### Setting the mean nearest-neighbour distance of Co2Pd (CdI2 type) by varying the biaxial strain in the (0001) plane

Which biaxial strain in the (0001) plane gives Co2Pd (CdI2 type) a mean nearest-neighbour distance of 2.4369 Å, allowing 0.0010 Å? The answer comes from calculations with LDA, run in VASP. Runs can only be done at -1.5, -0.75, 0, +0.75 and +1.5 %. Nothing in between is available.

We start at 0 % and obtain 2.4310 Å. So far the result is too low. It is known that stretching a crystal usually moves its atoms apart. This points to +0.75 % as the next setting, and it gives 2.4373 Å.

That is close enough to the target of 2.4369 Å, so the search stops here after two runs. Interpolation puts the setting for exactly 2.4369 Å at roughly +0.702 %.